Calculations with PBEsol in VASP are used to find the biaxial strain in the (100) plane for which Ta3VO10 (Pm) attains a density of 6.763 g/cm³, to within 0.010 g/cm³. The settings considered here are restricted to -1.5, -0.75, 0, +0.75 and +1.5 %.

The first run, at 0 %, yields 6.696 g/cm³. It is known that stretching a crystal usually lowers its density. With the current value too low, the calculation was therefore repeated at −1.5 %, which yielded 6.828 g/cm³. A linear estimate from the last two runs places the target near −0.76 %. The closest setting available is −0.75 %, and it yields 6.763 g/cm³. With this value, the target of 6.763 g/cm³ is met within the tolerance, so the search was ended after three runs.